### Dependence of the volume per atom of CuCSN (R3m) on share of Cu replaced by Ag

The target is a volume per atom of 18.618 Å³ for CuCSN (R3m), within 0.300 Å³. The corresponding share of Cu replaced by Ag is located by a sequence of r2SCAN-L calculations in VASP. Runs can be performed at 0, 33.3, 66.7 and 100 % and at no other settings.

The search begins at 0 %, where the value is 17.059 Å³. The search began at an extreme of the available settings. The value obtained there was too low, which leaves only settings on one side. Of these, 66.7 % is taken next and gives 20.729 Å³.

Linear estimation from the last two results places the target near 28 %. The closest setting available is 33.3 %, where the value is 18.791 Å³. This value meets the target of 18.618 Å³ within the tolerance, and no further run is needed.

The table below lists every run from the preceding description, ordered by time of execution.

\begin{tabular}{lr}
\hline
share replaced (\%) & volume per atom (Å³) \\
\hline
0 & 17.059 \\
66.7 & 20.729 \\
33.3 & 18.791 \\
\hline
\end{tabular}